Target: change in volume per atom of 2.367 %, tolerance 0.200 %, among 17 selenium-doped crystals. Change in volume per atom is computed per candidate, using PBEsol in the unnamed code. Earlier calculations supply distance to the site's neighbours for all candidates, listed below.

| candidate | crystal structure | defect | mean distance to neighbours (Å) |
|---|---|---|---|
| HfP | P6_3/mmc | Se-doped, cell of 32 atoms | 2.6366 |
| ZnCN2 | I-42d | Se-doped, cell of 32 atoms | 1.9098 |
| CaCu2S2 | P-3m1 | Se-doped, cell of 45 atoms | 2.4655 |
| BaScIO2 | Cmcm | Se-doped, cell of 30 atoms | 3.9416 |
| GaAs | Pa-3 | Se-doped, cell of 32 atoms | 2.5759 |
| In8As5N3 | I-4m2 | Se-doped, cell of 32 atoms | 2.6959 |
| Ag2HgGeTe3S | Cm | Se-doped, cell of 32 atoms | 2.5133 |
| GaN | zinc blende | Se-doped, cell of 32 atoms | 2.1911 |
| In6As5P | P3m1 | Se-doped, cell of 48 atoms | 2.7412 |
| CdTe | zinc blende | Se-doped, cell of 32 atoms | 2.6637 |
| Th3YP8 | Pm | Se-doped, cell of 24 atoms | 2.9807 |
| CdAg2SiS4 | Pmn2_1 | Se-doped, cell of 32 atoms | 2.2696 |
| PbO2 | Pa-3 | Se-doped, cell of 24 atoms | 2.6171 |
| La3Au3Bi4 | I-43d | Se-doped, cell of 40 atoms | 2.8774 |
| CdSnSb2 | R3m | Se-doped, cell of 28 atoms | 2.8340 |
| Y3BiO3 | C2/m | Se-doped, cell of 28 atoms | 2.7314 |
| Al4Bi2O9 | Pbam | Se-doped, cell of 30 atoms | 2.4806 |

For selenium-doped crystals, a larger distance to the site's neighbours has mostly gone with a smaller change in volume per atom in earlier results. That trend steers the selection. Se-doped CdAg2SiS4 is run first and gives 0.907 %. Result too low. Next candidate Se-doped ZnCN2, distance to the site's neighbours 1.9098 Å, smaller than before. Result 4.713 %. A straight line through the last two results puts the target at a distance to the site's neighbours of about 2.1316 Å. Closest remaining: Se-doped GaN (2.1911 Å), giving 2.345 %. The result is close enough to 2.367 %, so this crystal is the one. Search finished.